## Screening of crystals of space group P2_1/m for a chosen band gap

Which of 9 crystals of space group P2_1/m reaches a band gap of 3.824 eV? A deviation of up to 0.200 eV is accepted. The candidates are calculated one after the other, using PBEsol in VASP.

Input data: the mean nearest-neighbour distance of each candidate, from earlier calculations.

| candidate | mean nearest-neighbour distance (Å) |
|---|---|
| VCo2NiSi2 | 2.288 |
| TiNbSi4 | 2.496 |
| Ba2IBrF2 | 2.907 |
| Li2H4BrClO2 | 1.442 |
| Al4CuRu | 2.485 |
| VNiTe4 | 2.564 |
| MgSnO2 | 2.035 |
| Sc2Si2O7 | 1.699 |
| BaTiO3 | 1.972 |

Guide for the search: earlier results for crystals of space group P2_1/m. In these, the band gap is mostly smaller where the mean nearest-neighbour distance is larger. The first calculation is for Al4CuRu. The result is 0.000 eV. The result falls short. The search moves to a smaller mean nearest-neighbour distance. The candidate is Sc2Si2O7, at 1.699 Å. The result is 4.600 eV. By a straight line through the last two points, the target needs a mean nearest-neighbour distance of about 1.832 Å. Of the remaining crystals, BaTiO3 is closest with 1.972 Å. It yields 3.922 eV. The tolerance is met. This crystal is the result of the search.